Find the biaxial strain in its plane for which the film height of Sc2GeTe2S2 (single layer) is 9.913 Å, to within 0.010 Å. The film height comes from PBEsol calculations in VASP. The available settings are -1, 0, +1 and +2 %. There are no runs at any other setting.

Starting point: 0 %, which gives 9.883 Å.

That is too low, and one run does not tell us which way to go. So a second run at +1 %: it gives 9.808 Å.

Wrong direction. We go to −1 %, on the other side, and get 9.955 Å.

So the target of 9.913 Å is bracketed by the neighbours −1 % and 0 %, yet both fall outside the tolerance. That ends the search with no setting found. 0 % is closest, giving 9.883 Å. On a straight line between the two, the target would sit at about −0.4 %.